# Searching crystals that contain indium for one with the wanted minimum direct gap

Among 17 crystals that contain indium, the aim was to find one whose minimum direct gap is 1.45 eV, give or take 0.08 eV. Each candidate was calculated in turn with LDA, using Quantum ESPRESSO.

Earlier calculations already give us the formation energy for every candidate, listed here:

| candidate | structure | formation energy (eV/atom) |
|---|---|---|
| ZnIn2O4 | spinel | -1.8251 |
| VInO4 | Cmcm | -2.3354 |
| AlInO3 | C2/m | -2.5476 |
| AlGa6InAs6P2 | Cm | -0.3219 |
| Sc4InN5 | R-3m | -1.8528 |
| AlIn2N3 | P-3m1 | -0.4407 |
| In3AsP2 | Imm2 | -0.2070 |
| InAlN2 | P-6m2 | -0.6227 |
| InB2PN2 | P3m1 | -0.2933 |
| In2Cd3SiO8 | Cm | -1.6613 |
| ScInN2 | P4/mmm | -1.1079 |
| AlIn3N4 | Cm | -0.5275 |
| Al3GaIn2N6 | P3m1 | -0.7615 |
| Y3InN4 | Cmmm | -1.5788 |
| ScGaInN3 | C2/m | -0.8313 |
| ScGaIn4N6 | P3m1 | -0.5740 |
| Li5InTeN2 | P4/mmm | -0.5465 |

Among crystals that contain indium, a higher formation energy usually goes with a smaller minimum direct gap, at least in earlier results. That steered which candidates I picked. AlInO3 was calculated first and gave a minimum direct gap of 2.25 eV. That is too high, so the next candidate had a higher formation energy: ZnIn2O4, at -1.8251 eV/atom. It gave 1.38 eV. So this is the crystal in question, and the search ended after two runs.